### A worked example: thickness of a hydrogen-capped film with (110) faces and the electron affinity of SiC (zinc blende)

The task is to find the thickness of a hydrogen-capped film with (110) faces at which SiC (zinc blende) has an electron affinity of 2.716 eV. A result within 0.020 eV counts. We use HSE06@PBE in GPAW. The crystal structures were relaxed beforehand, with PBE. Runs are possible at 6.2, 7.8, 9.3 and 10.9 Å, and at no other setting.

Run one, at 10.9 Å, gives 2.906 eV. The first run sat at the edge of the available settings. Its result was too high, so every remaining candidate lies on one side. We try 9.3 Å and get 2.715 eV. The result lies within the tolerance. The search is over after two runs.